### Worked exercise: searching crystals that contain niobium for a given mean nearest-neighbour distance

Exercise: search 10 crystals that contain niobium for a mean nearest-neighbour distance of 2.2685 Å. The tolerance is 0.0300 Å. We calculate one candidate at a time with PBE in SIESTA 5.4.2.

The following table lists the mean atomic mass of each candidate, which is known beforehand.

| candidate | structure | mean atomic mass (u) |
|---|---|---|
| TaNbSi2Ge2 | Cm | 79.2 |
| TiTa2NbSi8 | Pmm2 | 60.6 |
| NbV2N3 | P-62m | 39.5 |
| TiNbMo2O8 | Cmm2 | 38.4 |
| NbWO4 | P2_1/c | 56.8 |
| Nb4C3N | Fmm2 | 52.7 |
| Ta2NbCN2 | Imm2 | 82.5 |
| TiNbCrN3 | Imm2 | 39.1 |
| Ta2NbSi6 | C222 | 69.3 |
| TaNbW2 | Cmm2 | 160.4 |

We can use a trend found in earlier results for crystals that contain niobium. In these crystals, the mean nearest-neighbour distance is mostly larger where the mean atomic mass is higher. That guides our choice.

The search begins with TiNbCrN3, which gives 2.0948 Å.

The result falls short of the target. The next candidate should have a higher mean atomic mass. We take TiTa2NbSi8, whose mean atomic mass is 60.6 u, and obtain 2.5316 Å.

The linear estimate gives a mean atomic mass of 47.6 u. The best match left is Nb4C3N, at 52.7 u. The calculation gives 2.2579 Å.

That is close enough to 2.2685 Å. This crystal is our answer.